At which share of As replaced by P does the longitudinal speed of sound of InAs (zinc blende) reach 3.99 km/s, to within 0.06 km/s? We answer this with GFN1-xTB calculations in tblite. Only the settings 0, 25, 50, 75 and 100 % are available for runs.

The first run, at 25 %, gives 3.69 km/s. The result lies too low. A single run shows no direction, so we add one at 75 %, giving 4.32 km/s. From the last two runs, a linear estimate places the target at about 49 %. At 50 %, the nearest available setting, we obtain 4.02 km/s. At 50 %, the result of 4.02 km/s meets the target of 3.99 km/s, after three runs.